Mean nearest-neighbour distance among crystals that contain indium

The question was which of 10 crystals that contain indium had a mean nearest-neighbour distance of 1.97 Å, within 0.03 Å. The mean nearest-neighbour distance was calculated for one candidate at a time with PBEsol in the unnamed plane-wave code. Below, the already known mean atomic mass is listed for every candidate.

| candidate | structure | mean atomic mass (u) |
|---|---|---|
| InAs | wurtzite | 95 |
| Ga3InAs2P2 | P3m1 | 67 |
| ScInN2 | Cm | 47 |
| InNiCu2 | P4/mmm | 75 |
| In2Co3Cu3Bi2 | Pmm2 | 102 |
| CaIn2O4 | spinel | 48 |
| InCu4Sn | F-43m | 81 |
| TaInN2 | P3m1 | 81 |
| InAlN2 | Pna2_1 | 42 |
| NaIn2 | cubic Laves | 84 |

The search was guided by a trend seen earlier for crystals that contain indium: where the mean atomic mass was higher, the mean nearest-neighbour distance was mostly larger as well.

For the first candidate, NaIn2, the result was 3.24 Å. Since the value exceeded the target, the next candidate was ScInN2, with a lower mean atomic mass of 47 u. Its result was 2.11 Å. Taking a linear estimate through the two latest results, the target corresponded to a mean atomic mass of about 42 u. InAlN2 came nearest with 42 u and gave 1.96 Å. With this result the crystal sought was found, and no further candidates were calculated.